Determination of the biaxial strain in the (001) plane that yields a target strain normal to the plane in Cu3AuSn4 (Pmma)

We determine the biaxial strain in the (001) plane at which the strain normal to the plane of Cu3AuSn4 (Pmma) reaches 1.7 % to within 0.3 %, using PET-MAD-S 1.6 calculations performed with UPET. The set of settings at which runs were possible comprises -2, -1, +1 and +2 % and no others.

An initial calculation at -2 % yields 2.5 %. The current value is too high. As a crystal that is stretched in a plane usually gets thinner across it, the appropriate next setting is -1 %, for which the calculation returned 1.2 %. The target of 1.7 % lies between the results for -2 % and -1 %, which are neighbouring settings, but neither result falls within the tolerance. The closer of the two is -1 %, at 1.2 %. Linear interpolation between them reaches the target at approximately -1.4 %.